# Matching a set density for Ta3Nb3Sn2 (Pmm2) by varying the share of Nb replaced by Zr

The aim is to find the share of Nb replaced by Zr at which the density of Ta3Nb3Sn2 (Pmm2) reaches 11.415 g/cm³, to within 0.050 g/cm³. This is determined from calculations with PBEsol in Quantum ESPRESSO 7.5. The settings open to calculation are limited to 0, 33.3, 66.7 and 100 %.

At 0 %, the first calculation gives 12.098 g/cm³.

With the first result too high at an end of the range, only one side of the settings was left to try. Setting 66.7 % came next and yielded 11.424 g/cm³.

As this is within the tolerance around the target, the search ends.